Task: find the share of Si replaced by Sb at which the lattice parameter a of LaTi3Si4 (Pm) reaches 5.24 Å, within 0.01 Å. Calculations use PET-OMAD-S in UPET. The run grid is fixed at 0, 6.25, 12.5 and 25 %. Points between these settings cannot be run.

Start at 0 %. Result: 5.15 Å.

Too low on the first run, which used an end setting. The remaining settings all lie on one side. Next: 6.25 %. Result: 5.20 Å.

A linear estimate puts the target near 11.3 %. The run at 12.5 %, the nearest available, gives 5.23 Å.

This falls within the tolerance, and the search is done.